Searching among crystals of space group Imma that contain oxygen for a chosen effective hole mass

Suppose we need a crystal with an effective hole mass of 1.01 mₑ, within 0.06 mₑ, from a set of 12 crystals of space group Imma that contain oxygen. Calculations with PBE in VASP are done for one candidate after another.

Earlier calculations give the band gap for every candidate, as listed in the following table.

\begin{tabular}{lr}
\hline
candidate & band gap (eV) \\
\hline
GeSnBi2O7 & 2.60 \\
MgAlGaO4 & 3.75 \\
ScInCdO4 & 1.84 \\
MgGaInO4 & 2.09 \\
CaZrO3 & 3.60 \\
MgZnSiO4 & 2.96 \\
Y2NbBiO7 & 2.13 \\
YAlO3 & 4.39 \\
CsAlSO & 3.00 \\
TiZnNiO4 & 0.55 \\
Y2TaBiO7 & 2.18 \\
MgAlInO4 & 2.56 \\
\hline
\end{tabular}

For crystals of space group Imma that contain oxygen, a larger band gap mostly goes with a smaller effective hole mass, as earlier results show. We use this to choose among the candidates. The first candidate is MgGaInO4, and its effective hole mass comes out as 1.40 mₑ. This is too high, so we turn to a crystal with a larger band gap: MgZnSiO4, with 2.96 eV. It gives 1.16 mₑ. A straight line through the last two results puts the target at a band gap of about 3.50 eV. Of the remaining candidates, CaZrO3 comes nearest with 3.60 eV, and it gives 1.01 mₑ. That settles the search: this crystal is the one that was looked for.